**Dependence of the volume per atom of MnCu7Sb4 (Amm2) on strain along [001] under uniaxial stress**

Calculations with PET-OMat-S, performed in UPET 0.3.1, are used to determine the strain along [001] under uniaxial stress at which MnCu7Sb4 (Amm2) attains a volume per atom of 16.55 Å³, within 0.01 Å³. No settings other than -2, -1, 0, +1 and +2 % are accessible to calculation.

A first calculation at 0 % gives a value of 16.62 Å³. At this stage the result was too high. It is known that stretching a crystal usually gives it more volume. Accordingly, the search moved to -1 %, where the calculated value was 16.58 Å³. The straight line through the two most recent points crosses the target at about -1.7 %. A run at -2 %, the nearest available setting, gives 16.55 Å³. This satisfies the tolerance. In total the search comprised three runs.